The question is which pressure brings the volume per atom of Ba2SiO4 (Pnma) to 15.974 Å³ within 0.080 Å³. It is answered by runs with rigid-ion Morse in LAMMPS. Results can be obtained at 0, 2, 4 and 8 GPa only.

The search begins at 0 GPa, which gives 16.506 Å³.

So far the value is too high. It is known that pressure lowers the volume per atom. This points to 2 GPa as the next setting. The result is 16.027 Å³.

This is within the tolerance. The search ends.